### Screening of crystals that contain scandium for a target effective hole mass

An effective hole mass of 1.778 mₑ, within 0.060 mₑ, is sought among 15 crystals that contain scandium. For this purpose, the candidates are calculated individually with SIESTA at the LDA level. Structural relaxation was carried out with PBEsol before the calculations reported here.

For each candidate, the band gap has been obtained in earlier calculations. These values are collected in the table below.

<table>
<tr><th>candidate</th><th>structure</th><th>band gap (eV)</th></tr>
<tr><td>ScAl2Ga2N5</td><td>R3m</td><td>2.728</td></tr>
<tr><td>ScZnAlO4</td><td>R3m</td><td>2.548</td></tr>
<tr><td>YScGaN3</td><td>Imm2</td><td>0.810</td></tr>
<tr><td>ScGa5N6</td><td>R3</td><td>2.332</td></tr>
<tr><td>Y2Sc2GaInN6</td><td>C2</td><td>1.006</td></tr>
<tr><td>ScAlInN3</td><td>I4mm</td><td>0.738</td></tr>
<tr><td>ScSbSe3</td><td>Cc</td><td>0.395</td></tr>
<tr><td>Sc2AlInN4</td><td>P2/m</td><td>0.832</td></tr>
<tr><td>ScAlGa2N4</td><td>P-42m</td><td>2.653</td></tr>
<tr><td>ScInSi2O7</td><td>C2</td><td>3.486</td></tr>
<tr><td>YSc3Si6N8O6</td><td>Cm</td><td>2.394</td></tr>
<tr><td>YSc2Ga3N6</td><td>Cm</td><td>0.826</td></tr>
<tr><td>YScN2</td><td>P3m1</td><td>1.172</td></tr>
<tr><td>ScZnInO4</td><td>R3m</td><td>1.905</td></tr>
<tr><td>Sc4AlGaN6</td><td>C2/m</td><td>0.573</td></tr>
</table>

For crystals that contain scandium, a larger band gap has been found in earlier results to go mostly with a larger effective hole mass, and the selection was guided accordingly. A first calculation is performed for YScN2 and yields an effective hole mass of 0.436 mₑ. This result is too low, so a crystal with a larger band gap is taken next: ScInSi2O7, with a band gap of 3.486 eV. It gives 2.381 mₑ. A linear estimate from the two most recent results points to a band gap of about 2.769 eV. The nearest remaining candidate is ScAl2Ga2N5, with 2.728 eV, for which 0.707 mₑ is obtained. A band gap between 2.728 eV and 3.486 eV is indicated by the search rule together with the results obtained so far. Since no untried candidate has a band gap within these bounds, no further calculations were carried out. The closest result, 2.381 mₑ, was obtained for ScInSi2O7.